Using UPET with PET-OMat-S, the search determines the pressure at which the lattice parameter a of GaBP2 (P-4m2) equals 3.334 Å, within a tolerance of 0.009 Å. No runs can be made between the listed settings, which are 0, 5, 10, 15 and 20 GPa.

The first run, at 0 GPa, gives 3.508 Å. It is known that pressure usually shortens the lattice parameters. With the value so far too high, the workflow continues on the side this indicates and calculates 10 GPa, which yields 3.409 Å.

The last step moved the value in the right direction but not far enough, so the next run goes further, to 15 GPa, and gives 3.369 Å. A straight line through the last two runs reaches the target at about 19.4 GPa. The nearest available setting is 20 GPa, which gives 3.333 Å. This meets the target within the allowed tolerance, and the search ends with four runs in total.